## The volume per atom of crystals with the rock-salt structure and a search for a chosen value

Here we search 12 crystals with the rock-salt structure for one whose volume per atom comes to 33.98 Å³ within 0.60 Å³. Calculations with PET-OMAD-S in UPET 0.3.1 are run for one candidate at a time.

To guide the search, we can use the mean atomic mass of each candidate, which is already known and given in the table.

| candidate | mean atomic mass (u) |
|---|---|
| AgBr | 94 |
| LaSb | 130 |
| BN | 12 |
| LiCl | 21 |
| HfC | 95 |
| InC | 63 |
| GeC | 42 |
| RhTe | 115 |
| HfB | 95 |
| LaS | 85 |
| HgO | 108 |
| RuSi | 65 |

To choose among the candidates, we relied on a trend seen in earlier results for crystals with the rock-salt structure: a higher mean atomic mass mostly goes with a larger volume per atom.

1. Our first choice is RuSi, with a calculated volume per atom of 13.97 Å³.
2. This is too low, so we next take a crystal with a higher mean atomic mass: LaSb, whose mean atomic mass is 130 u. It gives 34.14 Å³.

With this result the crystal meets the requirement, and the search stops.